TaNb4N5 (Amm2): adjusting share of N replaced by C to reach a required density of states near the Fermi level

In this example, runs with LDA in FLEUR are made at different settings of share of N replaced by C until the density of states near the Fermi level of TaNb4N5 (Amm2) lies within 0.03 states/eV per atom of 0.10 states/eV per atom. Before these calculations, the structures had been relaxed with a different method, PBE. Calculations are available only at the following settings: 0, 40, 60, 80 and 100 %.

We begin at 80 %, which yields 0.68 states/eV per atom. The value is too high. To learn which way it moves, a second run is made at 100 %, and the result is 0.76 states/eV per atom. The result moved in the wrong direction. A run at 60 %, on the other side, gives 0.58 states/eV per atom. Continuing in the same direction, the next run is at 0 %, giving 0.12 states/eV per atom. The run at 0 % gives 0.12 states/eV per atom, close enough to 0.10 states/eV per atom. The search ends here after four runs.